The task is to find, among 9 crystals of space group I-4, one whose lattice thermal conductivity at 300 K is 39.68 W/(m K), within 2.00 W/(m K). I calculate candidates one by one with PET-OMat-S in UPET 0.3.1.

The Debye temperature of each candidate is known from earlier calculations and appears in the table below.

```
candidate   elastic Debye temperature (K)
BPO4                                  739
GaCuHg2Se4                            191
BAsO4                                 508
Zn2GeSnAs4                            284
GaCuHg2Te4                            169
ScAl2GaN4                             654
Sc2AlGaN4                             566
GaCuHg2S4                             235
LiPbBO4                               354
```

For crystals of space group I-4, earlier results show the Debye temperature and the lattice thermal conductivity at 300 K mostly rising together. I use this to pick the next candidate.

First comes Zn2GeSnAs4. Its lattice thermal conductivity at 300 K is 11.34 W/(m K). Too low, so I move to a higher Debye temperature. Sc2AlGaN4 has 566 K and comes out at 37.23 W/(m K). From the last two results, a straight line gives about 593 K for the Debye temperature. I take ScAl2GaN4 (654 K), the nearest candidate left, and get 40.77 W/(m K). This meets the target 39.68 W/(m K) within the tolerance, and the search ends with this crystal.